At what shear strain between [001] and [110] does the mean nearest-neighbour distance of InP (zinc blende) reach 2.5801 Å, to within 0.0010 Å? In this example we answer that question with GFN1-xTB calculations in tblite. Runs are possible at 0, +2.25, +4.5 and +6.75 %, and at no other settings in between or beyond these.

We begin at +6.75 %, which gives 2.5656 Å. As the first run was made at an end of the range and fell short, there is just one direction left to explore. Trying +4.5 % gives 2.5724 Å. The last two runs define a straight line, which crosses the target near +2.0 %. The closest setting on offer is +2.25 %. It gives 2.5797 Å. That falls within the tolerance, and the search is complete.